Looking for an effective electron mass of 0.18 mₑ within 0.01 mₑ among 8 crystals that contain lithium, calculating one candidate at a time with LDA in Quantum ESPRESSO. Before these calculations, all structures had been relaxed with PBEsol.

From earlier calculations we already know the minimum direct gap for every candidate. Here they are:

```
candidate         minimum direct gap (eV)
LiAlC (P6_3/mmc)                      2.2
LiBC (P6_3/mmc)                       1.3
Li2TaSbO6 (R3)                        3.5
LiInC (P6_3/mmc)                      0.4
KLiO (I4/mmm)                         1.5
LiGaC (P6_3/mmc)                      1.7
KLiTe (P4/nmm)                        2.3
Li5BrCl4 (Immm)                       5.4
```

In earlier results for crystals that contain lithium, those with a larger minimum direct gap mostly showed a larger effective electron mass. So we lean on the minimum direct gap when choosing.

Starting with LiGaC: 0.26 mₑ.

Since the value exceeds the target, the next candidate is KLiO, whose minimum direct gap is smaller at 1.5 eV. Its result is 0.48 mₑ.

The result for KLiO goes against the guide, so there is more at play than minimum direct gap. We keep going. Since the value exceeds the target, the next candidate is LiInC, whose minimum direct gap is smaller at 0.4 eV. Its result is 0.06 mₑ.

That falls short. Trying a larger minimum direct gap with LiBC (1.3 eV) gives 0.18 mₑ.

This is the crystal we were looking for, found after four runs.